## Finding a crystal of the right effective electron mass among crystals of four elements

We search 12 crystals of four elements for an effective electron mass of 0.158 mₑ, within 0.020 mₑ, calculating one candidate at a time with LDA in VASP 6.6.1. All structures had been relaxed with r2SCAN before the properties were calculated with a different method.

Earlier calculations provide the band gap for each of the candidates, which we collect in the table below.

```
candidate   structure  band gap (eV)
CsCdBr2Cl      P4/mmm           0.73
Sr2HfSiO6       Fm-3m           4.16
Zn4SiGeO8        P3m1           1.89
Sr2CdSe2F2      P-4m2           1.68
Mg2GeSnP4         I-4           1.40
KLaZr2O6         Amm2           3.10
NaLiY2S4           Cm           1.58
BaSrTi2O6        Pmm2           1.88
ZnCd2Te2Se       Imm2           0.35
LaAl2BiO6         R32           2.65
KZr2AlO6         Amm2           3.04
CaMgSn2O6          R3           2.74
```

Earlier results for crystals of four elements show that those with a larger band gap mostly have a larger effective electron mass, and we use this to guide the choice of the next candidate.

1. For the first candidate, NaLiY2S4, the calculation gives 0.483 mₑ.
2. The value is too high. A smaller band gap should help, so we take ZnCd2Te2Se, whose band gap is 0.35 eV, and obtain 0.043 mₑ.
3. The linear estimate from the last two results is a band gap of roughly 0.67 eV. Among those left, CsCdBr2Cl, at 0.73 eV, is nearest, and its calculation gives 0.159 mₑ.

This crystal satisfies the target of 0.158 mₑ, which ends the search.